Among 9 crystals of two elements, one with a volume per atom of 19.7 Å³ is sought, within 0.9 Å³. The volume per atom comes from AM05 runs in Quantum ESPRESSO 7.5, one candidate after the other. For every candidate the mean atomic mass is known in advance:

```
candidate   structure  mean atomic mass (u)
BaS         rock salt                    85
AlN          wurtzite                    20
CdTe        rock salt                   120
ZnS          wurtzite                    49
CdSe         wurtzite                    96
Si3N4           Fd-3m                    20
ScSe        rock salt                    62
LaTe        rock salt                   133
ZnAl3      Cu3Au type                    37
```

Earlier results for crystals of two elements show that those with a higher mean atomic mass mostly have a larger volume per atom. This guides the choice of candidate. The first candidate is AlN, with a volume per atom of 10.5 Å³. Too low. Next comes ScSe, with a higher mean atomic mass of 62 u. Result: 19.7 Å³. The result lies within the tolerance, so this is the crystal being sought.